### Search for the share of Pd replaced by Au at which Pd (fcc) reaches a set longitudinal speed of sound

Aim: the share of Pd replaced by Au that brings the longitudinal speed of sound of Pd (fcc) to 4.4 km/s, within 0.1 km/s. Method: PET-MAD-S 1.6 in UPET. The protocol allows runs at 0, 25, 50, 75 and 100 % and at no other settings.

I start at 100 %. The result is 2.8 km/s. 50 % is my second choice: the first run sat at one end of the available settings and returned a value that was too low, so the remaining options all lie on one side. The run with 50 % gives 3.5 km/s. Moving in the same direction, I run next at 0 % and obtain 4.4 km/s. That meets the target of 4.4 km/s within the tolerance, and the search ends after three runs.